The question addressed here is what pressure gives YGaIn2N4 (Pm) a band gap of 0.646 eV, within 0.007 eV. It is answered by a sequence of optB88-vdW calculations in SIESTA. Calculations are available only at the following settings: 0, 1.5, 3 and 6 GPa.

A first calculation at 0 GPa returns 0.607 eV. At the extreme setting used first, the value was too low. This leaves only the settings on one side to be tried. The run at 3 GPa gives 0.678 eV. The straight line defined by the last two runs meets the target at approximately 1.6 GPa. The next run is therefore made at 1.5 GPa, the nearest available setting, giving 0.643 eV. This value meets the target of 0.646 eV within the tolerance, which concludes the search.